## AlRu (CsCl type): adjusting the volume per atom to set the pressure

The task is to find the volume per atom that gives AlRu (CsCl type) a pressure of 7.2 GPa within 1.0 GPa. Each run is a PBE0 calculation in VASP. The set of possible settings is fixed: 12.584, 13.119, 13.655, 13.922 and 14.19 Å³.

I started at 13.119 Å³, which gives -2.9 GPa.

So far the value is too low. The next setting follows from the fact that a smaller volume means a higher pressure, which points to 12.584 Å³. Its result is 7.1 GPa.

That result is within the tolerance of the target, which ends the search.